At which strain along [001] under uniaxial stress does the band gap of TiO2 (Pbcn) come to 2.527 eV, within 0.007 eV? Calculations with PBEsol in VASP give the answer. Calculations are available only at the following settings: -0.8, 0, +0.8 and +1.6 %.

We start at +0.8 %, which gives 2.575 eV. Too high. Since one point says nothing about the direction, we make a second run at -0.8 %, which gives 2.660 eV. A linear estimate from the last two runs puts the target near +1.70 %. We use the closest available setting, +1.6 %, and get 2.530 eV. Since this is within the tolerance, the search is complete.